Biaxial strain in the (0001) plane needed to reach a target strain normal to the plane in CoRu4 (R-3m)

We look for the biaxial strain in the (0001) plane at which the strain normal to the plane of CoRu4 (R-3m) equals 1.1 %, allowing a tolerance of 0.1 %. The answer comes from calculations with PBE in VASP 6.6.1. The runs were limited to -2.4, -1.2, +1.2 and +2.4 %, and any answer has to be chosen from among these settings.

Run one is made at +1.2 %. It gives -0.6 %. Because a crystal that is stretched in a plane usually gets thinner across it, a result that is too low tells us which side to search on. The next run uses -1.2 % and gives 0.6 %. The last two results, joined by a straight line, reach the target at about -2.2 %. Taking the nearest available setting, -2.4 %, gives 1.1 %. This meets the target within the tolerance, and the search stops after three runs.